**Screening crystals that contain hafnium for a given Young's modulus**

The aim is to find, among 12 crystals that contain hafnium, a crystal whose Young's modulus is 282.5 GPa within 10.0 GPa. Each candidate is calculated in turn with HSE06 in the unnamed code. Earlier calculations give the volume per atom of each candidate, as listed below.

```
candidate,volume per atom (Å³)
Hf3VCo4 (Im-3m),15.48
HfTa3C4 (Pmmm),11.32
HfV3Co4 (Im-3m),13.43
Hf2AlN (R-3m),15.73
HfVSn2O8 (Immm),11.59
HfZn3Al2Ga (C2/m),18.25
MgHfN2 (P3m1),12.41
ZrHfAl4 (F-43m),17.38
HfNb3CN3 (Pm-3m),10.90
HfMoSi (P-62m),16.38
HfV3C4 (Pm-3m),9.67
HfO2 (rutile),12.58
```

Earlier results for crystals that contain hafnium link volume per atom and Young's modulus: where the volume per atom is larger, the Young's modulus is mostly lower. This rule guides the search. The first calculation, for HfV3Co4, gives 246.6 GPa. That lies below the target. Choosing a smaller volume per atom leads to HfO2, at 12.58 Å³, which gives 283.5 GPa. Its result matches the target of 282.5 GPa within the tolerance, and the search stops after two runs.